Which of 10 crystals that contain lutetium has a band gap of 3.74 eV, to within 0.20 eV? Candidates are calculated one after another with PBE in Quantum ESPRESSO 7.5. Relaxation of the crystal structures had been carried out beforehand with PBEsol.

The mean atomic mass of each candidate is already known and is listed below.

```
candidate  structure  mean atomic mass (u)
LaLuZr2O7       Imma                  55.3
Lu2YBiO6      P4/mmm                  74.4
BaLu2Hf        P-6m2                 166.4
LuScO3        P2_1/m                  53.6
LuYAl2O6       I-42m                  41.4
LaLuSc2O6         R3                  50.0
LuSc2N3        P-3m1                  51.2
LuNbO4         P-4m2                  55.3
LuNbSi2O8      I-4m2                  37.7
BaLu2Ta        P-6m2                 167.1
```

Earlier results for crystals that contain lutetium show that those with a higher mean atomic mass mostly have a smaller band gap. This trend guides the choice of the next candidate.

For the first candidate, BaLu2Ta, the calculation yields 0.00 eV.

With the value too low, LaLuZr2O7 is chosen next for its lower mean atomic mass of 55.3 u. The calculation returns 3.11 eV.

This lies below the target. With its lower mean atomic mass of 41.4 u, LuYAl2O6 is calculated next and gives 3.88 eV.

This crystal therefore meets the target of 3.74 eV within the tolerance and is the one sought.